For GaP (zinc blende), the biaxial strain in the (110) plane is to be found at which the mean nearest-neighbour distance comes to 2.3522 Å ± 0.0010 Å. Each setting is calculated with r2SCAN+D3(BJ)-ATM in the unnamed plane-wave code. We can perform runs at -1, 0, +1 and +2 %, but at no other settings.

A first calculation at +1 % returns 2.3587 Å. The present result is too high, and stretching a crystal usually moves its atoms apart. This points to -1 % as the next setting. There the value comes out at 2.3358 Å. From the last two results a linear estimate of +0.4 % follows. The nearest available setting to this is 0 %, which gives 2.3523 Å. The deviation from the target is now within the tolerance. The search therefore ends after three runs.